The task is to find the biaxial strain in the (001) plane at which LuAlGa2O6 (Cm) has a strain normal to the plane of 1.77 %, to within 0.20 %. I use PBE in VASP for the runs. Runs are possible at -3, -1.5, +1.5 and +3 %, and at no settings outside this list.

I start at +3 %, which gives −1.49 %. At this point the result was too low. It is known that a crystal that is stretched in a plane usually gets thinner across it, so the next run used −1.5 % and gave 0.89 %. A straight line through the last two runs reaches the target at about −3.2 %. The nearest available setting is −3 %, which gives 1.87 %. This result is close enough to the target of 1.77 %, and I end the search after three runs.

I collect all of the runs in the following table, in the order in which they were made.

```
strain (%)  normal strain (%)
3                       −1.49
−1.5                     0.89
−3                       1.87
```